### Search over biaxial strain in the (001) plane for a target density of BaFe2As2 (I4/mmm)

Which biaxial strain in the (001) plane gives BaFe2As2 (I4/mmm) a density of 7.01 g/cm³, to within 0.01 g/cm³? This is determined by calculations with PBEsol in GPAW 26.7.0. The choice of setting is restricted to -1.2, 0, +1.2 and +2.4 %.

Run 1, at 0 %: 6.95 g/cm³.
The current value is too low. Since stretching a crystal usually lowers its density, the next run uses -1.2 %, which gives 7.00 g/cm³.
That meets the target of 7.01 g/cm³. Search complete.